### Screening crystals of three elements by longitudinal speed of sound

The task is to find, among 11 crystals of three elements, one with a longitudinal speed of sound of 10.7 km/s within 0.2 km/s. Each candidate is calculated in turn with PET-MAD-S 1.6 in UPET 0.3.1.

Known mean nearest-neighbour distances of the candidates, from earlier calculations, are listed below.

```
candidate         mean nearest-neighbour distance (Å)
KSnBi (P6_3mc)                                 3.2068
ZrTi3Si4 (Pmmm)                                2.6324
Pb4SeS3 (Pmmm)                                 2.9973
Na2AuSn (F-43m)                                3.0150
CaClF (P4/nmm)                                 2.5500
Si4GeC5 (Cm)                                   1.8923
ZrHfN2 (P4/nmm)                                2.2619
GaCuS2 (I-42d)                                 2.2962
Cu3Au5Sn8 (P2/m)                               2.6984
TiAlN2 (P-4m2)                                 1.9246
WMo5N6 (C2/m)                                  2.1684
```

To choose the next candidate, use the trend seen earlier for crystals of three elements: those with a larger mean nearest-neighbour distance mostly have a lower longitudinal speed of sound.

The search begins with KSnBi, which gives 2.6 km/s. That is too low, so a crystal with a smaller mean nearest-neighbour distance comes next: Si4GeC5, with a mean nearest-neighbour distance of 1.8923 Å. It gives 10.6 km/s. This is the crystal that was looked for, so the search ends here.